## Searching films with (010) faces for a crystal with the work function I need

Out of 9 films with (010) faces, which one has a work function of 4.40 eV within 0.04 eV? Candidates are calculated one at a time with PBE in GPAW 26.7.0 to answer this. The candidates and their mean nearest-neighbour distances, as obtained in earlier calculations, are as follows:

| candidate | crystal structure | film | mean nearest-neighbour distance (Å) |
|---|---|---|---|
| PdPtSi2(010) | Pmc2_1 | 12.2 Å | 2.42 |
| Ta5WC6(010) | Cmmm | 13.4 Å | 2.17 |
| Ba2AlAs(010) | Amm2 | 12.7 Å | 3.05 |
| WMo3Si8(010) | Immm | 11.8 Å | 2.56 |
| SiC(010) | Cm | 8.4 Å | 1.72 |
| ZnCuS2(010) | Pmc2_1 | 19.5 Å | 2.28 |
| AgBiS(010) | Pnma | 8.8 Å | 2.50 |
| NiGe(010) | Pmmn | 8.4 Å | 2.38 |
| WMoSi4(010) | Cmmm | 7.9 Å | 2.54 |

Among films with (010) faces, earlier results indicate that a larger mean nearest-neighbour distance usually goes with a smaller work function. That trend is used to guide the search. First up is Ba2AlAs(010), with a result of 2.84 eV. The value falls short, so the next choice is NiGe(010), whose mean nearest-neighbour distance of 2.38 Å is smaller. Its result is 4.64 eV. Following a linear estimate based on the last two results, a mean nearest-neighbour distance near 2.47 Å should hit the target. Among the candidates left, AgBiS(010) (2.50 Å) is nearest and gives 4.46 eV. Drawing a straight line through the two most recent results suggests a mean nearest-neighbour distance near 2.54 Å, so the next candidate is WMoSi4(010), with 2.54 Å, which yields 4.42 eV. Since this meets the target value 4.40 eV, the search is finished.